Setting the density of states near the Fermi level of CoIr2 (CdI2 type) by biaxial strain in the (0001) plane

Target: a density of states near the Fermi level of 0.995 states/eV per atom for CoIr2 (CdI2 type), within 0.004 states/eV per atom. Setting: biaxial strain in the (0001) plane. Method: r2SCAN in VASP 6.6.1. The geometries come from an earlier relaxation with PBEsol. Runs can be done only at 0, +1, +2 and +3 %, and at no other settings.

The search opens with a run at 0 %. The result is 0.943 states/eV per atom. Run one used an extreme setting, and its value was too low. That leaves settings on one side only, and +1 % comes next, giving 0.968 states/eV per atom. By a linear estimate from the last two points, the target sits at about +2.1 %. The run at +2 %, the closest available, gives 0.997 states/eV per atom. That is within tolerance of the target, so the search stops here after three runs.